The question is at which strain along [1-100] under uniaxial stress the mean nearest-neighbour distance of Li5AgCl6 (P-3m1) reaches 2.530 Å, within 0.003 Å. I answered it with calculations using PBEsol in VASP 6.6.1. Runs were only possible at -4.5, -3, -1.5 and 0 %, so the answer is limited to those points.

The first run, at 0 %, gives 2.555 Å.
The value so far is too high. Since stretching a crystal usually moves its atoms apart, the next setting to try is -1.5 %, which gave 2.532 Å.
That matches 2.530 Å within tolerance, so the search is done.